Candidate by candidate, PBEsol calculations in SIESTA test 9 point defects in crystals that contain tellurium for a maximum gap near the Fermi level within 0.020 eV of 0.752 eV.

The table below shows the distance to the site's neighbours of every candidate, taken from earlier calculations.

| candidate | crystal structure | defect | mean distance to neighbours (Å) |
|---|---|---|---|
| Ge2Sn2Te3Se | Cm | 8.33% Br | 3.1344 |
| Zn5CdTe6 | Cm | 20% Li | 2.6620 |
| Cd2TeSe | P-4m2 | Cl-doped, cell of 32 atoms | 2.8173 |
| Zn2Cd2TeSe3 | P3m1 | 12.5% Al | 2.5299 |
| ZnCdTe2 | R3m | 25% Mn | 2.7123 |
| Zn4Te2SeS | P3m1 | Cd-doped, cell of 32 atoms | 2.6497 |
| CdHg6Te5Se2 | R3m | 20% Sb | 2.7862 |
| GeSb2Te2S2 | – | 12.5% Sn, sheet | 2.7756 |
| ZnCd2Te3 | P3m1 | Ga-doped, cell of 24 atoms | 2.7735 |

In earlier results for point defects in crystals that contain tellurium, candidates whose distance to the site's neighbours is larger mostly have a maximum gap near the Fermi level that is smaller. This guides which one the search tries.

1. The search starts with Zn5CdTe6 with 20% Li. Its maximum gap near the Fermi level is 1.367 eV.
2. Too high. We turn to Cl-doped Cd2TeSe, whose distance to the site's neighbours is larger at 2.8173 Å, and obtain 0.489 eV.
3. Drawing a straight line through the latest two points, we expect the target at a distance to the site's neighbours of about 2.7708 Å. Ga-doped ZnCd2Te3, with 2.7735 Å, is the nearest choice and returns 0.482 eV.
4. Against expectation, Ga-doped ZnCd2Te3 takes the result further from the target. The distance to the site's neighbours clearly does not settle everything, and the search goes on. To raise the value, we try ZnCdTe2 with 25% Mn, with a distance to the site's neighbours of 2.7123 Å, which is smaller. It returns 0.740 eV.

The result meets the target of 0.752 eV, so this crystal is the answer.